At what share of O replaced by As does the distance to the site's neighbours of Y2O3 (P-3m1) reach 2.783 Å within 0.020 Å? Runs with PET-OMat-S in UPET 0.3.1 settle this. Calculations are available only at 0, 3.7, 5.56 and 11.11 %, so the answer must be chosen from these settings.

Starting at 0 % gives 2.238 Å. A value below the target at the extreme first setting leaves only the settings on one side. Of these, 3.7 % comes next and yields 2.682 Å. As the previous step helped but did not suffice, the setting is moved on to 5.56 %. The result is 2.733 Å. Moving on in the same direction to 11.11 % gives 2.780 Å, since the previous step had not gone far enough. The target of 2.783 Å is thereby reached within the tolerance, after four runs in total.

The table below lists all runs described above, in the order in which they were performed.

```
share replaced (%)	mean distance to neighbours (Å)
0	2.238
3.7	2.682
5.56	2.733
11.11	2.780
```